A crystal with a chosen Young's modulus among crystals of space group Cm that contain selenium

Using PET-OMat-S in UPET 0.3.1, we calculate the Young's modulus of 15 crystals of space group Cm that contain selenium one after another until one reaches 21 GPa within 3 GPa.

For each candidate, the formation energy is known from earlier calculations and appears in the table below.

```
candidate,formation energy (eV/atom)
MgZnCd6Se5S3,-0.7203
BiSb3Te4Se2,-0.2000
MgPb4SeS4,-0.6823
Ir3TeSe5,-0.2961
Zn2Pb3Se2S3,-0.5525
Zn4Be2TeSe3S2,-0.6752
ZnCd3Te2Se2,-0.5330
MgNiSe2,-0.5951
Cd4Te2SeS,-0.5230
Ge2Sn2TeSe3,-0.2938
Be6TeSe5,-0.7202
Cd6Te2SeS3,-0.5588
Zn2SeS,-0.7532
Zn3Cd2Se2S3,-0.7063
Zn4TeSe2S,-0.6493
```

Earlier results for crystals of space group Cm that contain selenium show that those with a higher formation energy mostly have a lower Young's modulus, and this trend guides the choice among the candidates. For MgNiSe2, the first candidate, we obtain a Young's modulus of 35 GPa. Since the result is too high, the next candidate has a higher formation energy. For Cd4Te2SeS (-0.5230 eV/atom), we obtain 39 GPa. The result for Cd4Te2SeS moves away from the target, against the rule of thumb, so formation energy alone does not determine the outcome. We continue the search. To bring the value down, we select Ge2Sn2TeSe3, whose formation energy of -0.2938 eV/atom is higher, and obtain 37 GPa. Being above the target, this points to a crystal with a higher formation energy, and BiSb3Te4Se2, at -0.2000 eV/atom, yields 21 GPa. With this result, the search finds the crystal that matches the target of 21 GPa.